**Screening of crystals that contain silver by elastic constant C13**

The task is to identify which of 11 crystals that contain silver reaches an elastic constant C13 of 48.6 GPa within 2.0 GPa. Calculations with r2SCAN in VASP treat one candidate at a time.

For each candidate, the mean nearest-neighbour distance is known from earlier calculations and is given below.

| candidate | mean nearest-neighbour distance (Å) |
|---|---|
| InAgO2 (R-3m) | 2.108 |
| GaAgHg2Se4 (I-42m) | 2.518 |
| AlCd2AgS4 (I-42m) | 2.369 |
| Ga2CuAgO4 (P-6m2) | 1.955 |
| AlAgHg2Te4 (I-42m) | 2.711 |
| Al2CuAgO4 (P-6m2) | 1.918 |
| ScAgO2 (R-3m) | 2.086 |
| InAgS2 (I-42d) | 2.500 |
| Sc2AgAsSe2 (I-4m2) | 2.602 |
| GaAgHg2S4 (I-42m) | 2.393 |
| BeAg2PbS4 (I-42m) | 2.283 |

Within crystals that contain silver, earlier results link a larger mean nearest-neighbour distance to a smaller value of elastic constant C13 in most cases. The candidates are chosen accordingly.

The calculation for InAgS2, taken first, yields 53.6 GPa. Because the result is too high, Sc2AgAsSe2 is calculated next. Its mean nearest-neighbour distance of 2.602 Å is larger, and it yields 49.2 GPa. This crystal fulfils the condition, which concludes the search.